At which pressure does the lattice parameter c of SrNi2Ge2 (I4/mmm) reach 9.818 Å, within 0.020 Å? We answer this with AM05 calculations in SIESTA 5.4.2. We can only run the calculations at 0, 3, 6 and 9 GPa.

We start at 6 GPa. The result is 9.901 Å. The current value is too high, and pressure usually shortens the lattice parameters. We therefore try 9 GPa and get 9.815 Å. The value is close enough. The search ends after two runs. An interpolation between runs puts exactly 9.818 Å at about 8.90 GPa.